The minimum direct gap of films with (100) faces and the search for a match

We want a crystal with a minimum direct gap of 0.674 eV, to within 0.090 eV, from a list of 11 films with (100) faces. The calculations, with PBE in Quantum ESPRESSO, go one candidate at a time.

The starting point is the mean nearest-neighbour distance of each candidate, which earlier calculations have already supplied:

| candidate | crystal structure | film | mean nearest-neighbour distance (Å) |
|---|---|---|---|
| Cs2S3(100) | Cmc2_1 | 7.8 Å | 2.62 |
| Sr2TiSnO6(100) | I4/m | 11.3 Å | 2.06 |
| Na4ZrCO6(100) | C2 | 14.0 Å | 1.83 |
| Ga5As2P3(100) | I-4m2 | 5.9 Å | 2.40 |
| BaSn2PbO6(100) | I-42m | 5.8 Å | 2.12 |
| Al2O3(100) | C2/m | 11.6 Å | 1.80 |
| Mg5ZnO6(100) | C2/m | 9.0 Å | 2.05 |
| Cd4HgTe5(100) | Imm2 | 4.7 Å | 2.79 |
| TiGeO4(100) | P-42_1m | 4.6 Å | 1.82 |
| Al5As2P3(100) | Imm2 | 7.9 Å | 2.37 |
| Sc2GeTe4(100) | I-4m2 | 8.9 Å | 2.82 |

Earlier results for films with (100) faces show that those with a larger mean nearest-neighbour distance mostly have a smaller minimum direct gap. This trend guides the choice among the candidates.

The calculation for TiGeO4(100), the first candidate, gives 2.943 eV.

The last result lies above the target, which calls for a larger mean nearest-neighbour distance. The candidate Cs2S3(100), at 2.62 Å, yields 1.704 eV.

To bring the value down toward the target, we take Sc2GeTe4(100), with a larger mean nearest-neighbour distance of 2.82 Å. Its result is 0.680 eV.

This result is within the tolerance, and so this crystal is the answer to the search.